The question here is which biaxial strain in the (0001) plane brings the mean nearest-neighbour distance of NbN (WC type) to 2.230 Å, with a tolerance of 0.001 Å. The runs were done with rev-vdW-DF2 in Quantum ESPRESSO. Keep in mind that runs can be done only at 0, +0.75, +1.5 and +2.25 %.

We start at +2.25 % and obtain 2.253 Å.

The value so far is too high. Since stretching a crystal usually moves its atoms apart, the next run uses +0.75 %, which gives 2.238 Å.

A straight line through the two latest results hits the target at about -0.05 %. The closest setting is 0 %, with a result of 2.230 Å.

The result lies within the tolerance, and the search is done after three runs.